We want a crystal with a substitution energy of -3.365 eV, within 0.200 eV, from a list of 8 aluminium-doped crystals that contain oxygen. Method: SevenNet-0, program: SevenNet 0.13.0, one candidate per run. Below is the distance to the site's neighbours per candidate, as found in earlier calculations.

| candidate | crystal structure | defect | mean distance to neighbours (Å) |
|---|---|---|---|
| Ga3InO6 | R3 | Al-doped, cell of 40 atoms | 1.982 |
| Mg2SiGeO6 | R3 | Al-doped, cell of 40 atoms | 1.925 |
| ZrHfSi2O8 | I-4m2 | Al-doped, cell of 36 atoms | 1.746 |
| Si2GeO6 | C2 | Al-doped, cell of 36 atoms | 1.752 |
| LaSc2RuO6 | R3 | Al-doped, cell of 40 atoms | 1.996 |
| HfSiO4 | F-43m | Al-doped, cell of 24 atoms | 1.764 |
| SiGe3O8 | C2/m | Al-doped, cell of 36 atoms | 1.917 |
| GeSnO4 | P2/c | Al-doped, cell of 24 atoms | 1.930 |

Among aluminium-doped crystals that contain oxygen, a larger distance to the site's neighbours mostly goes with a lower substitution energy in earlier results. We use that to guide the choice.

Run 1 is Al-doped Mg2SiGeO6, and the substitution energy comes out as 0.495 eV. The last result is above the target, so the search moves to a larger distance to the site's neighbours. Al-doped LaSc2RuO6, with 1.996 Å, gives -5.646 eV. Drawing a straight line through the two latest points suggests a distance to the site's neighbours near 1.970 Å. So next is Al-doped Ga3InO6 (1.982 Å): -2.771 eV. Stopping the search for now, with the target of -3.365 eV not reached. Based on the rule behind the search and the results in hand, the crystal would need a distance to the site's neighbours in the range 1.982 Å to 1.996 Å, and none of the remaining candidates is in that range. The closest value came from Al-doped Ga3InO6: -2.771 eV.